W4Te3Se5 (P3m1): density controlled by biaxial strain in the (0001) plane

At which biaxial strain in the (0001) plane does W4Te3Se5 (P3m1) attain a density of 10.19 g/cm³, to within 0.03 g/cm³? This was determined from PBE+D3(BJ) calculations performed with VASP 6.6.1. Calculations are available only at the following settings: -3.6, -2.4, -1.2 and 0 %.

An initial calculation at 0 % yields 9.78 g/cm³. It is known that stretching a crystal usually lowers its density. As the value so far was too low, the search moved to -1.2 %, where the result was 9.97 g/cm³. Drawing a straight line through the two most recent runs gives an estimate of about -2.6 %. The nearest setting available is -2.4 %, which yields 10.17 g/cm³. With the target of 10.19 g/cm³ reproduced within the tolerance, the search is complete.